The question addressed was at what biaxial strain in the (0001) plane the volume per atom of Ge (P6_3/mmc) would be 24.21 Å³, with a tolerance of 0.04 Å³. It was answered by a series of SevenNet-l3i5 calculations in SevenNet 0.13.0. The calculations were restricted to -0.75, 0, +0.75 and +1.5 %, and no other settings were available.

At 0 %, the initial calculation yielded 23.89 Å³. The current value was too low, and because stretching a crystal usually gives it more volume, the search turned to the side this implied. At +1.5 % the result was 24.34 Å³. A linear estimate put the target at approximately +1.07 %. The closest setting that could be used was +0.75 %, where the result was 24.12 Å³. The search ended without a setting inside the tolerance. Results at the adjacent settings +0.75 % and +1.5 % bracketed the target of 24.21 Å³, with +0.75 % the closer at 24.12 Å³. Interpolating linearly, the target would have been reached at roughly +1.06 %.